# Tuning the in-plane stress of Mo2N (I4_1/amd) by biaxial strain in the (001) plane

The question is at which biaxial strain in the (001) plane the in-plane stress of Mo2N (I4_1/amd) reaches 10.2 GPa, within 1.0 GPa. Calculations with PBEsol in VASP answer it. Each run must use one of the settings -2, -1, +1 and +2 %.

The first run, at -1 %, gives -6.0 GPa.
The value so far is too low. It is known that more stretching needs more tensile stress. The next setting is chosen on the side this points to. That setting is +2 %. It gives 9.6 GPa.
The tolerance is met. The search is complete after two runs.